We search 11 crystals that contain silicon for one with a maximum zone-centre phonon frequency without LO shift of 832.0 cm⁻¹, allowing 20.0 cm⁻¹ either way. Each candidate is calculated on its own, with PBE in VASP.

Each candidate's volume per atom is known from earlier calculations, as shown in this table:

```json
[
  {"candidate": "Si2Ge3Sn3 (P3m1)", "volume per atom (Å³)": 27.3},
  {"candidate": "MgSiN2 (Pna2_1)", "volume per atom (Å³)": 10.8},
  {"candidate": "MnAlCoSi (F-43m)", "volume per atom (Å³)": 11.2},
  {"candidate": "CdSiN2 (P3m1)", "volume per atom (Å³)": 12.5},
  {"candidate": "Ti3SiO8 (C2/m)", "volume per atom (Å³)": 10.0},
  {"candidate": "WSiC2 (R3m)", "volume per atom (Å³)": 11.8},
  {"candidate": "SiGeO4 (Pnc2)", "volume per atom (Å³)": 8.7},
  {"candidate": "SiPbO3 (R32)", "volume per atom (Å³)": 12.1},
  {"candidate": "CrSi2 (fluorite)", "volume per atom (Å³)": 15.2},
  {"candidate": "HfSiO4 (I-4m2)", "volume per atom (Å³)": 11.5},
  {"candidate": "SiGe2Sn (P3m1)", "volume per atom (Å³)": 25.8}
]
```

For crystals that contain silicon, a larger volume per atom mostly goes with a lower maximum zone-centre phonon frequency without LO shift, as earlier results show. That helps us decide which candidate to try.

We begin with WSiC2, and the result is 765.4 cm⁻¹. Since the result is too low, the next candidate should have a smaller volume per atom. We take Ti3SiO8 (10.0 Å³) and get 794.2 cm⁻¹. To bring the value up, we go to a crystal with a smaller volume per atom: SiGeO4, at 8.7 Å³. This gives 819.2 cm⁻¹. So this is the crystal we were looking for, and the search stops here after three runs.